Our target is a net spin moment per atom of 0.595 μB, with a tolerance of 0.020 μB, somewhere among 9 crystals of space group P-6m2 that contain platinum. We calculate the candidates one by one with PBE in VASP.

The following table gives the mean nearest-neighbour distance for each candidate, as obtained in earlier calculations.

```
candidate,mean nearest-neighbour distance (Å)
Ag4PtIr3,2.7544
CoCu6Pt,2.5759
CoCuPt2,2.6507
NiCuPt2,2.6626
FePt9,2.7205
FeNi2Pt,2.5222
Ni2CuPt,2.5605
Ni3Pt,2.5090
Co2PdPtGe2,2.5160
```

Among crystals of space group P-6m2 that contain platinum, a larger mean nearest-neighbour distance has mostly gone with a smaller net spin moment per atom in earlier results, and the search uses this to choose the next candidate. The search begins with FePt9, whose net spin moment per atom is 0.376 μB. The target lies above this result, so the search continues with CoCuPt2, which has a smaller mean nearest-neighbour distance of 2.6507 Å. It yields 0.581 μB. That settles it after two runs: this crystal is the one we were looking for.